At what thickness of a film with (001) faces does the surface energy of NbC (rock salt) reach 1.104 J/m² within 0.020 J/m²? Runs with SevenNet-0 in SevenNet 0.13.0 settle this. Calculations are available only at 4.4, 8.9, 13.3 and 17.8 Å, so the answer must be chosen from these settings.

The search begins at 17.8 Å with a value of 1.516 J/m². The value from the first run, made at a limiting setting, exceeds the target. The search therefore continues on the only side left, where 8.9 Å gives 1.437 J/m². A further step in the same direction, to 4.4 Å, gives 1.103 J/m², the last one having fallen short of the target. This agrees with the target of 1.104 J/m² within the tolerance, so the search ends after three runs.